The question is which of 13 crystals that contain tellurium has a transverse speed of sound equal to 1.66 km/s to within 0.03 km/s. Candidates are calculated one after another with MACE-MPA-0+D3(BJ), using MACE 0.3.16.

Candidates and their known mean atomic mass:

| candidate | mean atomic mass (u) |
|---|---|
| Sn2TeS3 (R-3m) | 76.9 |
| CdCu2GeTe4 (I-4) | 102.8 |
| InAgTeS (C2) | 95.6 |
| SbAsTe2Se (R3m) | 106.2 |
| Mg2TeSe (R-3m) | 63.8 |
| ZnHgTeSe (R3m) | 118.1 |
| HgZnTe2 (P6_3mc) | 130.3 |
| MgCu2GeTe4 (I-4) | 91.8 |
| Zn2Cd2Te3Se (Fmm2) | 102.2 |
| NaSbTeSe (P2/m) | 87.8 |
| HgCdTe2 (Cm) | 142.1 |
| Na2Sb2TeSe3 (Pm) | 81.8 |
| K2LaScTe4 (C2/m) | 96.6 |

Selection rule, valid for crystals that contain tellurium: a higher mean atomic mass mostly indicates a lower transverse speed of sound, according to earlier results. Starting with ZnHgTeSe, the calculation yields a transverse speed of sound of 1.44 km/s. To raise the result, SbAsTe2Se is chosen, whose mean atomic mass is lower (106.2 u). Its value is 1.58 km/s. Linear estimate: target at mean atomic mass ≈ 99.4 u. Nearest remaining candidate: Zn2Cd2Te3Se, mean atomic mass 102.2 u. Result: 1.67 km/s. With 1.67 km/s, Zn2Cd2Te3Se fulfils the condition, and the search ends after three runs.